Finding a suitable Drude plasma energy among crystals of space group P4/nmm

This example shows how to search 8 crystals of space group P4/nmm for a Drude plasma energy of 4.969 eV, to within 0.040 eV, by calculating the Drude plasma energy of one candidate at a time with r2SCAN in the unnamed plane-wave code.

Earlier calculations give the volume per atom for every candidate, as shown here.

| candidate | volume per atom (Å³) |
|---|---|
| TaRh | 16.03 |
| TaNi | 14.25 |
| TiVAs | 15.96 |
| AuRh | 15.67 |
| TiVN | 10.98 |
| TiVC | 11.62 |
| TaPd | 16.39 |
| TaPt | 16.70 |

Earlier results for crystals of space group P4/nmm show that those with a larger volume per atom mostly have a higher Drude plasma energy. We use this to guide our choice.

First, TaNi: the calculation gives 4.843 eV. The result is below the target, so the next candidate should have a larger volume per atom. We choose AuRh, with 15.67 Å³, and get 4.956 eV. The answer is AuRh, with 4.956 eV. It took two runs to get there.